The question here is the biaxial strain in the (001) plane at which SiGe3O8 (Immm) attains a mean nearest-neighbour distance of 1.7817 Å, within 0.0020 Å, and it is answered by calculations with LDA in GPAW. Runs could be performed at -3, -2, -1 and 0 % and at no other settings.

The first run, at 0 %, gives 1.8226 Å.
The value so far was too high. Since stretching a crystal usually moves its atoms apart, the next run moved to -1 %, which gave 1.8082 Å.
A straight line through the last two runs reaches the target at about -2.8 %. The nearest available setting is -3 %, which gives 1.7809 Å.
That result is within the tolerance, and no further runs were needed.